## ZnSiAs2 (I-42d): finding the biaxial strain in the (100) plane that gives the wanted minimum direct gap

I wanted the biaxial strain in the (100) plane at which ZnSiAs2 (I-42d) has a minimum direct gap of 1.175 eV, to within 0.010 eV. To find it, I ran PBE in GPAW 26.7.0. Structure relaxation was done earlier with PBEsol, and I kept those structures here. Runs are possible at -3, -2, -1 and 0 % and at no other settings.

At -1 % the result is 1.081 eV. That is too low, and one run does not show which way to go, so I tried -3 %. It gives 0.890 eV. Drawing a straight line through the last two results puts the target near 0.0 %. So next is 0 %, giving 1.173 eV. This meets the target of 1.175 eV within the tolerance, and I stopped after three runs.